Calculations with HSE06 in VASP locate the strain along [0001] under uniaxial stress at which the reflectance at 589 nm of Mg4ZnHgAs4 (P3m1) comes to 38.92 %, accepting a deviation of 0.04 %. We compute this quantity only at -4.5, -3, -1.5 and 0 %.

A first calculation at -3 % gives 38.43 %.

This is too low, and a single run does not show which way to go, so we add a second run at 0 %, which gives 38.94 %.

The result meets the tolerance, and no further runs are needed.